## Finding the biaxial strain in the (001) plane that gives EuGaRu2As (I4mm) a target density

At which biaxial strain in the (001) plane does the density of EuGaRu2As (I4mm) reach 8.734 g/cm³, within 0.010 g/cm³? I answer this with PBE calculations in VASP. I could only run the calculations at -0.75, 0, +0.75 and +1.5 %.

I start at -0.75 %, which gives 8.864 g/cm³. The value so far is too high. Since stretching a crystal usually lowers its density, I moved to 0 %, which gave 8.804 g/cm³.

A straight line through the last two runs reaches the target at about +0.87 %. The nearest available setting is +0.75 %, which gives 8.740 g/cm³. This is within the tolerance, so I stopped after three runs.